## Locating a desired minimum direct gap among crystals that contain sulfur

We screened 14 crystals that contain sulfur for a minimum direct gap of 2.1 eV, within 0.1 eV, by calculating one candidate at a time with HSE06@PBE in GPAW 26.7.0. Prior to these calculations, the structures were relaxed with r2SCAN+D3(BJ). The table below gives the known mean atomic mass of each candidate.

```
candidate         mean atomic mass (u)
WMoSe3S (Pm)                        91
WS2 (R3m)                           83
Ga3In5Se5S3 (Pm)                    80
In4TeSe2S (Cm)                      97
Ga2SeS (P-3m1)                      63
MoSeS (P-3m1)                       69
Al4Se3S (P3m1)                      47
Al2SeS (R3m)                        41
W2SnSe2S4 (Cm)                      86
Al8Se5S3 (Cm)                       44
GeSnSe2S2 (C2/m)                    69
Al8Te2Se3S3 (Cm)                    50
W2SeS3 (P3m1)                       90
Ga2TeS (R3m)                        75
```

For crystals that contain sulfur, earlier results indicated that the minimum direct gap was mostly smaller when the mean atomic mass was higher. The choice of candidates followed this trend.

1. The first candidate was WMoSe3S, with a calculated minimum direct gap of 1.7 eV.
2. The value lay below the target, and the search moved to a lower mean atomic mass. The candidate Ga3In5Se5S3, with a mean atomic mass of 80 u, gave 1.4 eV.
3. The calculation for Ga3In5Se5S3 departed from the rule of thumb and moved the result away from the target, showing that more than the mean atomic mass mattered. We continued the search. To raise the result, we selected Ga2SeS, whose mean atomic mass of 63 u was lower, and obtained 2.1 eV.

This value fell within the tolerance, so the crystal was accepted and the search was concluded.